Which pressure gives Li8HfO6 (R-3) a lattice parameter a of 5.3712 Å, within 0.0090 Å? Runs with PBEsol in Quantum ESPRESSO settle the question. Calculations are available only at the following settings: 0, 3, 6, 9 and 12 GPa.

A first run is made at 0 GPa. It gives 5.4424 Å. The result is too high, and because pressure usually shortens the lattice parameters, the next setting is 6 GPa. It yields 5.3450 Å.

The last two runs, joined by a straight line, meet the target at about 4.4 GPa. The run at 3 GPa, the nearest available, gives 5.3910 Å. The search ends without a setting that meets the target. The settings 3 GPa and 6 GPa are adjacent, and their results enclose 5.3712 Å, yet both lie outside the tolerance. Of the two, 3 GPa comes closest with 5.3910 Å. Interpolating linearly gives about 4.3 GPa.